Target: a mean nearest-neighbour distance of 1.8887 Å for TiO2 (Pbca), with a tolerance of 0.0003 Å. We vary the shear strain between [010] and [001] and calculate each case with r2SCAN in VASP. The settings we can actually compute are 0, +2.25, +4.5 and +6.75 %, and no others.

We start at 0 % and get 1.8894 Å.

The first run used an end of the available range and gave a value above the target. Only settings on one side remain, so +2.25 % is run next. It gives 1.8886 Å. This is close enough to 1.8887 Å, within the tolerance. The search ends after two runs.